Aim: find the biaxial strain in the (001) plane at which In4AsP3 (Cm) has a volume per atom of 26.86 Å³ (tolerance 0.02 Å³). Method: r2SCAN, run in VASP. Only 0, +0.5, +1 and +1.5 % can be run, and nothing else is available.

Began at 0 % and got 26.40 Å³. As the value is too low and stretching a crystal usually gives it more volume, the search moves to +0.5 %. This gives 26.55 Å³. From a linear estimate the target lies at about +1.53 %. The run at +1.5 %, as near as is available, gives 26.85 Å³. This is close enough to 26.86 Å³, so the search ends here, after three runs.